To identify which of 11 films with (0001) faces that contain nickel has a work function of 3.81 eV within 0.06 eV, we calculate the candidates one at a time with PBE in VASP. For each candidate, the mean nearest-neighbour distance is known from earlier calculations and appears in the table below.

| candidate | crystal structure | film | mean nearest-neighbour distance (Å) |
|---|---|---|---|
| CoNiRe6(0001) | – | 9 Å, Co at the surface | 2.589 |
| In3Ni2(0001) | P-3m1 | 10.7 Å | 2.664 |
| Fe2Ni(0001) | P-3m1 | 12.3 Å | 2.407 |
| NiPdIr(0001) | – | 13 Å, Pd at the surface | 2.591 |
| NiRu(0001) | – | 9 Å, Ni at the surface | 2.534 |
| Fe2Ni2W(0001) | – | 8 Å, W at the surface | 2.353 |
| Fe3Ni2(0001) | – | 8 Å, Fe at the surface | 2.350 |
| Al3Ni2(0001) | P-3m1 | 14.8 Å | 2.440 |
| Fe4CoNi2(0001) | R-3m | 17.2 Å | 2.388 |
| Fe2Ni9Pt(0001) | P-3m1 | 18.6 Å | 2.498 |
| NiPtRe6(0001) | – | 9 Å, Pt at the surface | 2.610 |

Among films with (0001) faces that contain nickel, a larger mean nearest-neighbour distance mostly goes with a larger work function in earlier results. We use this trend to choose the next candidate. The first candidate, CoNiRe6(0001), gives 5.29 eV. The value exceeds the target, and we choose Fe3Ni2(0001), whose mean nearest-neighbour distance is smaller at 2.350 Å. It gives 3.79 eV. This crystal therefore matches the target of 3.81 eV, and the search stops after two runs.